In search of the right strain along [11-20] under uniaxial stress: the density of TaNb4CrN6 (P3m1)

For TaNb4CrN6 (P3m1), I searched for the strain along [11-20] under uniaxial stress that sets its density to 9.08 g/cm³, within 0.01 g/cm³, using r2SCAN in VASP. The settings available to me were limited to -0.8, 0, +0.8 and +1.6 %.

My first run, at 0 %, gives 9.12 g/cm³.

So far the value was too high. It is well established that stretching a crystal usually lowers its density, so the next setting to try was +0.8 %, and it gave 9.08 g/cm³.

This falls within the tolerance, and I stopped there.